**Search among crystals that contain aluminium for a given effective hole mass**

With PBEsol in the unnamed code, 13 crystals that contain aluminium are calculated one at a time until an effective hole mass within 0.030 mₑ of 0.747 mₑ is found.

The candidates and their band gap, as obtained in earlier calculations, are set out below.

```json
[
  {"candidate": "AlGa4As4P", "structure": "Cm", "band gap (eV)": 0.943},
  {"candidate": "AlGaCu2Te4", "structure": "I-4", "band gap (eV)": 0.653},
  {"candidate": "Al4Sb3As", "structure": "Amm2", "band gap (eV)": 0.450},
  {"candidate": "Al2GeSe", "structure": "I-42d", "band gap (eV)": 1.135},
  {"candidate": "AlIn3P4", "structure": "P-43m", "band gap (eV)": 1.194},
  {"candidate": "Sc3Al3Ga3In2BN12", "structure": "P3", "band gap (eV)": 1.716},
  {"candidate": "Al5B3N8", "structure": "Pm", "band gap (eV)": 3.792},
  {"candidate": "AlGaBN3", "structure": "P3m1", "band gap (eV)": 2.739},
  {"candidate": "AlGa4SbAs2P2", "structure": "Cm", "band gap (eV)": 0.672},
  {"candidate": "KNaAl2Te4", "structure": "I422", "band gap (eV)": 1.437},
  {"candidate": "Al3CuP2S2", "structure": "P-4m2", "band gap (eV)": 1.139},
  {"candidate": "LuAlO3", "structure": "cubic perovskite", "band gap (eV)": 3.023},
  {"candidate": "AlAgSiSe4", "structure": "I-4", "band gap (eV)": 1.837}
]
```

Earlier results for crystals that contain aluminium show that those with a larger band gap mostly have a larger effective hole mass. This guides the choice of candidates.

AlIn3P4 is calculated first, giving an effective hole mass of 0.222 mₑ. Too low. Moving to a larger band gap, the search takes LuAlO3, whose band gap is 3.023 eV, and obtains 0.721 mₑ. This is the crystal that was sought, and the search ends.